Target: a density of 7.4 g/cm³, within 0.1 g/cm³, among 11 crystals that contain antimony. Each candidate is calculated separately with PBE in SIESTA.

For reference, the mean atomic mass of each candidate, known beforehand:

| candidate | mean atomic mass (u) |
|---|---|
| Ba2TaSbO6 (R-3) | 67.34 |
| In3Ni3Sb2 (Pmm2) | 95.51 |
| Mg4Sb2O (I4/mmm) | 50.96 |
| B4Sb2PN (R3m) | 41.47 |
| AlGa2Sb2N (I-4m2) | 70.66 |
| GeSb2Te3Se (Imm2) | 111.13 |
| Cs2AgSbBr6 (Fm-3m) | 97.49 |
| Al5SbAs3P3 (Cm) | 47.86 |
| Lu2GaPt8Sb (R3m) | 175.17 |
| GaIn2AuSb4 (R3m) | 122.92 |
| La2Y2Bi3Sb (P4/mmm) | 150.54 |

Guide for the choice: in earlier results for crystals that contain antimony, those with a higher mean atomic mass mostly also have a higher density.

1. Candidate 1 is B4Sb2PN, with a density of 4.9 g/cm³.
2. Too low. Going to a higher mean atomic mass, I picked AlGa2Sb2N (70.66 u), which gives 5.0 g/cm³.
3. The result is below the target, so the next candidate should have a higher mean atomic mass. Cs2AgSbBr6 has 97.49 u and comes out at 4.4 g/cm³.
4. Against the rule of thumb, Cs2AgSbBr6 moved away from the target. Mean atomic mass is a guide, not the whole story. To raise the value, GaIn2AuSb4 is calculated (mean atomic mass 122.92 u, higher): 6.0 g/cm³.
5. A linear estimate from the two most recent results suggests a mean atomic mass of approximately 145.17 u. The nearest remaining candidate is La2Y2Bi3Sb, with 150.54 u, which yields 7.4 g/cm³.

That is the one. Finished after five runs.